The aim here is to find the pressure at which SrAl2Si2 (P-3m1) has a lattice parameter c of 7.272 Å, to within 0.007 Å. The runs were done with MACE-MPA-0 in MACE. Calculations are available only at the following settings: 0, 1, 2 and 3 GPa.

Starting from 0 GPa, the first result is 7.329 Å. The value so far is too high. Since pressure usually shortens the lattice parameters, the next setting to try is 2 GPa, which gives 7.260 Å. With the target bracketed by 0 GPa and 2 GPa, the next setting is 1 GPa, between them. The result is 7.293 Å. The search ends without a match. Settings 1 GPa and 2 GPa sit next to each other and bracket the target of 7.272 Å, yet both miss it by more than the tolerance. Of the two, 2 GPa comes closest at 7.260 Å, and linear interpolation puts the target at roughly 1.6 GPa.

The following table gathers the runs described above, listed in the sequence in which they were made.

| pressure (GPa) | c (Å) |
|---|---|
| 0 | 7.329 |
| 2 | 7.260 |
| 1 | 7.293 |